Goal: find which of 13 crystals that contain indium has a formation energy of -1.782 eV/atom, within 0.070 eV/atom. The formation energy is calculated for one candidate at a time with PBEsol in VASP. Each candidate and its mean nearest-neighbour distance, computed earlier:

| candidate | structure | mean nearest-neighbour distance (Å) |
|---|---|---|
| In4Au4Sn3Sb | Pm | 2.833 |
| ScInPN | R3m | 2.261 |
| InAuPd2 | P3m1 | 2.745 |
| InCd2AuSe4 | I-42m | 2.602 |
| Al3InSbAs3 | Ima2 | 2.514 |
| In2CuO4 | I4/mmm | 2.060 |
| Al3In2SbAs4 | Cm | 2.508 |
| Ga2In5As7 | R3m | 2.562 |
| LiInC | P6_3/mmc | 2.382 |
| Ga5In2Sb5P2 | Cm | 2.535 |
| Mg3In2GeO8 | Cm | 1.952 |
| InSb2 | P6/mmm | 3.095 |
| InAg7O4 | P2/m | 2.082 |

For crystals that contain indium, earlier calculations found a higher formation energy mostly where the mean nearest-neighbour distance is larger. The next candidate is picked on that basis.

In4Au4Sn3Sb is calculated first and gives -0.182 eV/atom. That is too high, so the next candidate should have a smaller mean nearest-neighbour distance: In2CuO4, with 2.060 Å, which gives -1.158 eV/atom. Since the value is too high, Mg3In2GeO8 is tried next for its smaller mean nearest-neighbour distance of 1.952 Å. It gives -2.179 eV/atom. Target -1.782 eV/atom not reached. The rule behind the search and the results to date point to a mean nearest-neighbour distance between 1.952 Å and 2.060 Å. No untried candidate lies there. The closest result came from Mg3In2GeO8, with -2.179 eV/atom.